**Finding the strain along [100] under uniaxial stress that gives ZrTiPb2O6 (P4mm) a chosen mean nearest-neighbour distance**

Using MACE-MPA-0 in MACE 0.3.16, we search for the strain along [100] under uniaxial stress at which the mean nearest-neighbour distance of ZrTiPb2O6 (P4mm) equals 2.0854 Å, give or take 0.0009 Å. Since calculations could be done at -1, 0, +1 and +2 % only, the question must be answered among these values.

Starting at 0 %, we find 2.0793 Å.

Because stretching a crystal usually moves its atoms apart and the current value is too low, the search moves to +2 %. The result there is 2.0855 Å.

Since this is within the tolerance of the target value, the search is complete after two runs.

If we interpolate between the runs, we find that precisely 2.0854 Å corresponds to about +1.97 %.